I ask at which biaxial strain in the (001) plane the volume per atom of Ba3ZrTi2O9 (Cmmm) reaches 13.20 Å³, within 0.02 Å³, and answer this with r2SCAN calculations in VASP 6.6.1. Calculations were feasible at -2.4, -1.6, -0.8 and 0 % and at no other setting.

My first run, at 0 %, gives 13.47 Å³.

At this point my result was too high. It is known that stretching a crystal usually gives it more volume, so the next setting I chose was −1.6 %, and it yielded 13.19 Å³.

The result agrees with 13.20 Å³ within the tolerance, which concluded the search. In total I made two runs.

I estimate by interpolation between the runs that 13.20 Å³ exactly is reached at about −1.543 %.